Which of 10 crystals of space group P-3m1 has a Fermi velocity of 4.3 ×10⁵ m/s, within 0.2 ×10⁵ m/s, is examined here with LDA in SIESTA 5.4.2, the Fermi velocity being calculated for one candidate at a time. The crystal structures had previously been relaxed with PBE. The following table gives the mean atomic mass of every candidate, which is known in advance.

| candidate | mean atomic mass (u) |
|---|---|
| VCuS2 | 45 |
| TaMoN2 | 76 |
| TiCuS2 | 44 |
| NiPd | 83 |
| TaVN2 | 65 |
| NiCu2Ag | 73 |
| TaAlN2 | 59 |
| TaWN2 | 98 |
| CuAuSn2 | 124 |
| MnZnTe2 | 94 |

Earlier results indicate that, within crystals of space group P-3m1, the Fermi velocity mostly rises with the mean atomic mass: those with a higher mean atomic mass have a higher Fermi velocity. The search was directed on this basis.

The search is begun with VCuS2, giving 1.4 ×10⁵ m/s.

The value is too low, and NiCu2Ag, having a higher mean atomic mass of 73 u, is therefore examined. It gives 5.1 ×10⁵ m/s.

A straight line through the last two results places the target at a mean atomic mass of about 67 u. Of the remaining candidates, TaVN2 comes nearest (65 u) and gives 2.9 ×10⁵ m/s.

No further crystal was identified. From the results obtained so far and the rule used to guide the search, the desired crystal is expected to have a mean atomic mass between 65 u and 73 u, yet none of the remaining candidates falls in this interval. The closest value was found for NiCu2Ag, at 5.1 ×10⁵ m/s.